**Finding the strain along [1-100] under uniaxial stress that gives NaS (P-62m) its wanted minimum direct gap**

For NaS (P-62m), we search for the strain along [1-100] under uniaxial stress that yields a minimum direct gap of 1.583 eV within 0.005 eV, running PBE calculations in GPAW. We restrict the runs to -3, -2, -1 and 0 %, and no intermediate settings are computed.

The first run, at 0 %, gives 1.648 eV.

With the first run at the edge of the range and its value too high, every remaining candidate lies on one side. The search turns to −2 % and obtains 1.582 eV. With this result inside the tolerance, the search concludes.